Calculations with PET-MAD-S 1.6 in UPET 0.3.1 are used to find a suitable strain along [010] under uniaxial stress for Al2GaInP4 (Pm). The target is a uniaxial stress of 0.80 GPa. The tolerance is 0.20 GPa. Calculations are restricted to the settings -1.5, -0.75, +0.75 and +1.5 %.

The starting setting is −1.5 %. The calculated value there is −1.72 GPa. The value so far is too low. Since more stretching needs more tensile stress, the next setting is taken from the side this points to. That setting is −0.75 %. It gives −0.82 GPa.

The last two results define a straight line. This line meets the target at about +0.60 %. The next run uses the nearest setting, +0.75 %, and gives 0.89 GPa. This meets the tolerance. The workflow ends the search.